Calculations with PET-OMAD-S in UPET 0.3.1 are used to determine the share of Sb replaced by As at which the transverse speed of sound of BaMg2Sb2 (P-3m1) equals 2.781 km/s, within 0.020 km/s. Calculations can be carried out at the following settings only: 0, 25, 50, 75 and 100 %.

A starting value of 2.503 km/s is obtained at 50 %.

This is too low, and from a single run the direction of the next step cannot be known. A second run is therefore made at 0 %, giving 2.294 km/s.

As the last step led away from the target, the next run is placed on the other side, at 75 %, giving 2.617 km/s.

The target has been approached but not reached. Continuing in the same direction, 100 % is chosen, and 2.780 km/s is obtained.

The required value, 2.781 km/s, is reproduced within the tolerance, and the search is concluded.